### Films with (110) faces that contain oxygen: selection by minimum direct gap

This section searches 13 films with (110) faces that contain oxygen for a crystal with a minimum direct gap of 1.03 eV, allowing a deviation of 0.10 eV. Calculations with PBEsol in the unnamed plane-wave code are carried out for one candidate after another.

The following table summarizes the mean nearest-neighbour distance of the candidates, as obtained in earlier calculations.

| candidate | crystal structure | film | mean nearest-neighbour distance (Å) |
|---|---|---|---|
| Ca2Ge3O8(110) | C2/m | 10.3 Å | 1.8913 |
| Ca3CdO4(110) | P4/mmm | 9.5 Å | 2.3244 |
| Ba2Sn3O8(110) | C2/m | 17.1 Å | 2.1279 |
| ScTaO4(110) | P2/c | 3.7 Å | 1.9418 |
| LaBiTe2O(110) | P4/nmm | 8.5 Å | 2.6298 |
| SiO2(110) | rutile | 8.9 Å | 1.7343 |
| Cu4SeO(110) | P-43m | 6.6 Å | 1.9405 |
| HfO2(110) | P2_1/c | 3.6 Å | 1.9768 |
| SnSiO4(110) | C222_1 | 10.2 Å | 1.6949 |
| Ba4P2O(110) | Cmce | 9.7 Å | 2.7511 |
| BeO(110) | P4_2/mnm | 4.9 Å | 1.5383 |
| YTaO4(110) | C2/c | 4.7 Å | 1.9331 |
| MgTa2O6(110) | Pmn2_1 | 8.9 Å | 1.8734 |

Among films with (110) faces that contain oxygen, a larger mean nearest-neighbour distance has mostly gone with a smaller minimum direct gap in earlier results, and the search makes use of this.

For the first candidate, YTaO4(110), the calculated minimum direct gap is 4.51 eV. The value exceeds the target. The next choice is Ba4P2O(110), which has a larger mean nearest-neighbour distance of 2.7511 Å, and the calculation gives 1.05 eV. This is close enough to the target of 1.03 eV, and the search among the crystals ends here.